Runs with PBE in the unnamed plane-wave code are used to find the pressure at which KGdIr2S6 (P4/mmm) reaches a volume per atom of 20.269 Å³. A deviation of up to 0.040 Å³ is accepted. The runs are limited to 0, 1, 2 and 4 GPa.

The search begins with a run at 0 GPa, which gives 20.491 Å³. The value so far is too high. We know that pressure lowers the volume per atom. This points to 2 GPa as the next setting. It gives 20.063 Å³. A straight line through the last two runs reaches the target at about 1.0 GPa. The nearest available setting is 1 GPa. It gives 20.272 Å³. The result lies within the tolerance. No further runs are needed.